We want the share of Ta replaced by Nb at which Ta2O5 (Pmmn) has a density of 6.828 g/cm³, to within 0.200 g/cm³, and we find it with PBEsol calculations in the unnamed plane-wave code. Runs are possible at 0, 25, 50, 75 and 100 %, and at no other settings.

To begin with, a run at 50 % gives 6.068 g/cm³.

The value is below the target, and it is not yet clear which way the setting should change. At 0 % the result is 7.606 g/cm³.

On a straight line through the last two points, the target sits at about 25 %. The closest setting available is 25 %, with a result of 6.837 g/cm³.

This meets the target of 6.828 g/cm³ within the tolerance, so no further runs are needed. In all, the search took three runs.

The table below lists every run described above, in the order in which they were made.

| share replaced (%) | density (g/cm³) |
|---|---|
| 50 | 6.068 |
| 0 | 7.606 |
| 25 | 6.837 |